Formation energy across crystals that contain calcium: locating a match

Task: among 8 crystals that contain calcium, find one with a formation energy of -1.052 eV/atom, within 0.020 eV/atom. The formation energy is calculated one candidate at a time with r2SCAN in VASP. Below, the mean nearest-neighbour distance of each candidate, taken from earlier calculations.

<table>
<tr><th>candidate</th><th>structure</th><th>mean nearest-neighbour distance (Å)</th></tr>
<tr><td>CaCu2Pt3</td><td>Cmmm</td><td>2.64</td></tr>
<tr><td>CaCo2O4</td><td>spinel</td><td>1.97</td></tr>
<tr><td>CaMg2BiN</td><td>P4/mmm</td><td>2.44</td></tr>
<tr><td>CaZn6CdS8</td><td>P-42m</td><td>2.39</td></tr>
<tr><td>Sr3CaIn2Pd4</td><td>P1</td><td>2.92</td></tr>
<tr><td>CaMg2Pb</td><td>P4/mmm</td><td>3.17</td></tr>
<tr><td>CaPdS2O</td><td>Cmcm</td><td>2.19</td></tr>
<tr><td>Ca2Mg4Bi3As</td><td>P3m1</td><td>2.90</td></tr>
</table>

For crystals that contain calcium, a larger mean nearest-neighbour distance has mostly come with a higher formation energy in earlier results, and the choice uses this. To begin, CaCo2O4 was calculated. It gives -1.836 eV/atom. The last result is below the target, so the search moves to a larger mean nearest-neighbour distance. CaCu2Pt3, with 2.64 Å, gives -0.506 eV/atom. The last two points suggest, on a straight line, a mean nearest-neighbour distance of about 2.36 Å. With 2.39 Å, CaZn6CdS8 is the closest remaining choice, giving -1.055 eV/atom. That matches -1.052 eV/atom within the tolerance, so this is the crystal.